### Search over share of As replaced by Sb for a target mean nearest-neighbour distance of KMgAs (P4/nmm)

The question is which share of As replaced by Sb brings the mean nearest-neighbour distance of KMgAs (P4/nmm) to 3.0804 Å within 0.0200 Å. It is answered by runs with PBEsol in GPAW. Results can be obtained at 0, 25, 50, 75 and 100 % only.

The first run is at 75 % and gives 3.0434 Å. The result is too low, and one run cannot show the direction. So the next run is at 25 %, which gives 2.9764 Å. The last step went the wrong way. The next run is on the other side, at 100 %. It gives 3.1325 Å. The search ends without a match. Between the neighbouring settings 75 % and 100 %, the results bracket 3.0804 Å. Neither is close enough. The best is 75 %, with 3.0434 Å. A straight line puts the target at about 85 %.